Finding the strain along [100] under uniaxial stress that gives Fe2Ni9Pt (P4/mmm) the wanted volume per atom

At which strain along [100] under uniaxial stress does the volume per atom of Fe2Ni9Pt (P4/mmm) reach 11.129 Å³, within 0.003 Å³? We answered this with calculations using EAM in LAMMPS 22 Jul 2025. The available runs are restricted to -2, -1, 0, +1 and +2 %, and intermediate settings were not computed.

We started at +2 %, which gives 11.207 Å³. Given that stretching a crystal usually gives it more volume, a value that is too high points toward +1 %, and the run there gave 11.182 Å³.

A straight line through the last two runs reaches the target at about -1.1 %. The nearest available setting is -1 %, which gives 11.140 Å³. Since the value moved toward the target without reaching it, we went on to -2 %, which yields 11.123 Å³. No setting meets the tolerance. The target of 11.129 Å³ lies between the results at the neighbouring settings -2 % and -1 %, but neither is close enough. The nearest is -2 %, with 11.123 Å³, and a straight line between the two results reaches the target at about -1.6 %.